We determine, with PBEsol in VASP 6.6.1, the biaxial strain in the (0001) plane at which Zr3N (R-3c) attains a density of 6.937 g/cm³ to within 0.009 g/cm³. Calculations are available only at -2.25, -1.5, -0.75 and 0 %.

We begin at −0.75 % and obtain 6.812 g/cm³. With the value too low, the next step follows from physics: stretching a crystal usually lowers its density. Hence −2.25 %, giving 6.931 g/cm³. The result lies within tolerance, so the search stops after two runs.